Target: a minimum direct gap of 0.90 eV within 0.10 eV, among 9 crystals of four elements. Each candidate was calculated individually with r2SCAN using VASP 6.6.1.

The table below lists the volume per atom of each candidate as known from earlier calculations.

| candidate | volume per atom (Å³) |
|---|---|
| Al2In2BiAs3 (Pm) | 27.703 |
| ZrTiSn2O6 (R3m) | 13.609 |
| Ba2ZrPbO6 (Fm-3m) | 15.295 |
| Sr3Hf2SnO9 (P4/mmm) | 13.701 |
| Sc6GaInN8 (C2) | 11.400 |
| NbPb2BiO6 (Amm2) | 16.989 |
| Al4SbAs2P (P-42m) | 23.777 |
| Mg6WTeO12 (R-3) | 10.896 |
| NaSr2AsCl2 (P-6m2) | 29.722 |

For crystals of four elements, earlier results indicate that the minimum direct gap tends to be smaller when the volume per atom is larger. This was used to select the next candidate.

The search starts with Ba2ZrPbO6, which gives 2.78 eV. This is above the target, so a crystal with a larger volume per atom was chosen next: Al2In2BiAs3, whose volume per atom is 27.703 Å³. It gives 0.31 eV. From a straight line through the previous two results, the target corresponds to a volume per atom of about 24.739 Å³. Al4SbAs2P, at 23.777 Å³, is nearest among those left. Its result is 0.95 eV. This crystal meets the criterion, and the search stops here.